### Determination of the shear strain between [001] and [100] that yields a prescribed mean nearest-neighbour distance in Mg2Pb3SeS4 (Imm2)

A sequence of runs with PBEsol in VASP 6.6.1 is carried out to identify the shear strain between [001] and [100] at which the mean nearest-neighbour distance of Mg2Pb3SeS4 (Imm2) equals 2.739 Å within 0.002 Å. The settings considered here are restricted to 0, +0.75, +1.5 and +2.25 %.

The search is begun at +1.5 %, where 2.722 Å is found. The result falls short of the target. A second run, at +2.25 %, is needed to establish the direction, and it gives 2.707 Å.

A straight line through the last two runs reaches the target at about +0.65 %. The nearest available setting, +0.75 %, gives 2.732 Å. A linear estimate from the last two runs places the target near +0.33 %. The closest setting available is 0 %, and it yields 2.739 Å. The required setting is 0 %, for which 2.739 Å is found.